We search for the biaxial strain in the (0001) plane at which the minimum direct gap of AlBi3O6 (R3) equals 2.30 eV within 0.02 eV, using PBE in VASP. Runs can only be done at -3, -1.5, 0, +1.5 and +3 %. Nothing in between is available.

The search begins at 0 %, with a result of 2.54 eV.

The value is above the target. To find the direction, a second run is made at +1.5 %, giving 2.40 eV.

Joining the last two results by a straight line gives about +2.6 % for the target. At +3 %, the nearest setting, the result is 2.29 eV.

The target of 2.30 eV is met within the tolerance, and the search finishes after three runs.